**Target mean nearest-neighbour distance of AlCu2Ag (R3m): scan over pressure**

This search looked for the pressure at which AlCu2Ag (R3m) had a mean nearest-neighbour distance of 2.4929 Å, within 0.0020 Å. All runs used PET-OMAD-S in UPET 0.3.1. The available settings were 0, 1.5, 3, 4.5 and 6 GPa, and no runs were made at other values.

At 0 GPa, the first calculation gave 2.5270 Å. The result was too high, and it is known that pressure usually brings the atoms closer together. The search therefore moved to 1.5 GPa, which gave 2.5176 Å. A straight line through the last two runs reached the target at about 5.4 GPa. The nearest available setting was 6 GPa, which gave 2.4922 Å. This met the requirement, and no further runs were made.